The aim here is to find the biaxial strain in the (0001) plane at which MgZnO2 (R3m) has a density of 4.234 g/cm³, to within 0.008 g/cm³, using PBEsol in VASP. The calculations are limited to a fixed set of settings, namely 0, +0.8, +1.6 and +2.4 %.

The first run, at 0 %, gives 4.253 g/cm³. It is well established that stretching a crystal usually lowers its density. With the current value too high, the sensible next choice is +0.8 %, and it yields 4.212 g/cm³. This search finds no suitable setting. The closest result is 4.253 g/cm³, from 0 %, and it belongs to the neighbouring pair 0 % and +0.8 %, whose results lie on either side of the target of 4.234 g/cm³ without either being within the tolerance. A straight line between them reaches the target at roughly +0.37 %.